Here is how I searched the 14 crystals of space group R-3m for one with a volume per atom of 23.58 Å³, to within 0.80 Å³. Each volume per atom was calculated separately with r2SCAN in the unnamed plane-wave code. The mean atomic mass was known beforehand for all candidates, and I have listed it in the table below.

| candidate | mean atomic mass (u) |
|---|---|
| V2CN | 31.98 |
| InSb | 118.29 |
| ScAlN2 | 24.99 |
| CdHgC2N4 | 49.13 |
| Y2C | 63.27 |
| CsIBr2 | 104.90 |
| Ta2Nb3P5 | 79.55 |
| Zn4CdTe4Se | 96.33 |
| Zr4NbN5 | 52.78 |
| HfTiC2 | 62.59 |
| Sr2N | 63.08 |
| IrMo | 144.09 |
| CoNi2IrSi8 | 49.43 |
| GaSb | 95.74 |

Among crystals of space group R-3m, a higher mean atomic mass has mostly gone with a larger volume per atom in earlier results, which helped decide which candidate to try.

1. For CsIBr2, the first one I calculated, the result was 40.78 Å³.
2. Being too high, the result pointed to a crystal with a lower mean atomic mass. That was CoNi2IrSi8, at 49.43 u, with a result of 13.39 Å³.
3. A linear estimate from the last two results gives a mean atomic mass of roughly 70.07 u, so I took Y2C, the nearest of those left at 63.27 u, and got 23.16 Å³.

That makes this crystal the one being looked for, and the search stops here.